# Finding the pressure at which CdSe (wurtzite) has the required volume per atom

For CdSe (wurtzite), the pressure that gives a volume per atom of 25.54 Å³, within 0.20 Å³, is sought here with r2SCAN in GPAW. Calculations can be carried out only at the following settings: 0, 2, 4, 6 and 8 GPa.

At 0 GPa, the first run gives 28.76 Å³. Physically, pressure lowers the volume per atom. The value so far being too high, the next run uses 4 GPa and produces 26.92 Å³. A run further on, at 6 GPa, follows because the last step went the right way but stopped short. It gives 26.20 Å³. Drawing a straight line through the last two results points to about 7.8 GPa. At 8 GPa, the nearest setting available, the result is 25.57 Å³. The search is complete, since this value is within the tolerance.